# Crystals that contain zirconium screened for a prescribed minimum direct gap

A minimum direct gap of 2.4 eV, within 0.1 eV, is the target of this search among 12 crystals that contain zirconium. For each candidate, the minimum direct gap is obtained from a separate LDA calculation in SIESTA.

Values of formation energy from earlier calculations are given for each candidate in the following table.

```
candidate,formation energy (eV/atom)
ZrSn2S6 (P-3m1),-0.953
ZrWO5 (I4mm),-2.855
Sr2ZrHfO6 (I4/m),-3.857
SrCaZr2O6 (I-42m),-3.779
Zr3GeO8 (Amm2),-3.418
ZrSiC2 (P3m1),-0.057
ZrHfS4 (P2/m),-1.820
ZrSiO4 (F-43m),-3.216
ZrHfO4 (I4_1/a),-3.981
BaZr2SnO6 (P4/mmm),-3.252
ZrHfPb2O6 (P4/mmm),-2.962
ZrPbCO (P3m1),-0.661
```

For crystals that contain zirconium, it is known from earlier results that a higher formation energy is mostly accompanied by a smaller minimum direct gap. This trend is used to select the next candidate.

1. A first calculation is made for ZrHfO4, yielding 4.1 eV.
2. This result is above the target, so a crystal with a higher formation energy is taken next: ZrWO5, whose formation energy is −2.855 eV/atom. It gives 1.2 eV.
3. From the last two results, a linear estimate points to a formation energy of roughly −3.321 eV/atom. Among those left, BaZr2SnO6 is closest with −3.252 eV/atom. It returns 3.1 eV.
4. A linear estimate from the last two results places the target near a formation energy of −3.106 eV/atom. The closest remaining candidate is ZrSiO4, at −3.216 eV/atom, which yields 5.2 eV.
5. Contrary to expectation, ZrSiO4 gives a value further from the target. This indicates that the formation energy is not all that counts, and further candidates are considered. A higher formation energy is sought in the next candidate because the last result lies above the target. This leads to ZrHfPb2O6, with −2.962 eV/atom, which gives 2.4 eV.

This crystal is therefore accepted as the one looked for, and the search is concluded.